# Searching over the share of W replaced by Mo for a chosen volume per atom of YTaW4 (F-43m)

At what share of W replaced by Mo does YTaW4 (F-43m) get a volume per atom of 18.80 Å³, within 0.02 Å³? Calculations with PBE in SIESTA 5.4.2 answer that. As for the grid, it covers 0, 25, 50, 75 and 100 % and nothing in between, since no other settings could be run.

The first run, at 50 %, gives 18.63 Å³. That is too low, and one run doesn't show which way to go, so the second run is at 100 %. It gives 18.47 Å³. Since the result got worse, the next try is on the opposite side, at 25 %, with 18.71 Å³. Right direction, not far enough. Going further to 0 % gives 18.79 Å³. That meets the target: 0 % gives 18.79 Å³, after four runs.

Below is each run mentioned above, listed in the order it was made.

| share replaced (%) | volume per atom (Å³) |
|---|---|
| 50 | 18.63 |
| 100 | 18.47 |
| 25 | 18.71 |
| 0 | 18.79 |